### Selection among crystals that contain selenium by effective hole mass

Candidates are calculated one after another until one has an effective hole mass of 0.48 mₑ, within 0.03 mₑ. The pool holds 15 crystals that contain selenium. The method is PBEsol+D3 in GPAW. The following table shows the band gap for each candidate. The values come from earlier calculations.

| candidate | band gap (eV) |
|---|---|
| Ba4SeS3 (Pm-3m) | 1.87 |
| MgSe (wurtzite) | 2.63 |
| Al4Se3S (P3m1) | 0.97 |
| Ga4SeS3 (P3m1) | 1.22 |
| LiSe2ClO2 (Imm2) | 0.67 |
| Ga3InSe4 (P3m1) | 0.52 |
| Ga2SeS (P6_3mc) | 1.09 |
| Mg3ZnSe4 (P-43m) | 2.20 |
| InSe (C2/m) | 0.58 |
| ZnCdSe2 (P3m1) | 0.74 |
| GaInSe2 (P-3m1) | 0.42 |
| MgSe (rock salt) | 1.81 |
| In4Se3S (P3m1) | 0.47 |
| In2SeS (R3m) | 0.49 |
| KAuSeO6 (P312) | 1.49 |

Earlier results for crystals that contain selenium show a trend. Those with a larger band gap mostly have a larger effective hole mass. This guides the choice of candidate. For MgSe (rock salt), the first candidate, the effective hole mass is 0.35 mₑ. The target is higher. Hence Mg3ZnSe4 is tried, whose band gap is larger at 2.20 eV. Its value is 0.42 mₑ. The linear estimate from the last two results is a band gap of roughly 2.53 eV. MgSe (wurtzite), with 2.63 eV, is the closest of those left, and its result is 0.50 mₑ. With this result the search is complete after three runs. This crystal is the answer.